Which of 9 crystals that contain lanthanum has a formation energy of -2.798 eV/atom, within 0.050 eV/atom? We calculated the formation energy with optB88-vdW in SIESTA 5.4.2, one candidate at a time. For each candidate, the volume per atom is known from earlier calculations, as shown in the following table.

<table>
<tr><th>candidate</th><th>structure</th><th>volume per atom (Å³)</th></tr>
<tr><td>La2BeP2Te</td><td>P-6m2</td><td>32.07</td></tr>
<tr><td>KLaTi2O6</td><td>Pmm2</td><td>12.10</td></tr>
<tr><td>La2ScAlO6</td><td>R-3</td><td>12.27</td></tr>
<tr><td>LaScIn2O6</td><td>R3</td><td>13.80</td></tr>
<tr><td>LaS</td><td>rock salt</td><td>25.76</td></tr>
<tr><td>LaLuAl2O6</td><td>R32</td><td>10.75</td></tr>
<tr><td>LaAl2BiO6</td><td>R32</td><td>11.19</td></tr>
<tr><td>LaScNb2O8</td><td>Cm</td><td>13.47</td></tr>
<tr><td>CsLaTa2O6</td><td>Fm-3m</td><td>13.74</td></tr>
</table>

The choice of candidates followed a trend from earlier results for crystals that contain lanthanum. In these, the volume per atom and the formation energy mostly rise together. For LaScNb2O8, the first candidate, the formation energy is -3.456 eV/atom. The value is too low. The next candidate, CsLaTa2O6, has a larger volume per atom of 13.74 Å³ and gives -3.127 eV/atom. To raise the result, we chose LaScIn2O6, whose volume per atom is larger (13.80 Å³). This gives -2.788 eV/atom. The result lies within the tolerance. This crystal is the one sought for a target of -2.798 eV/atom, found after three runs.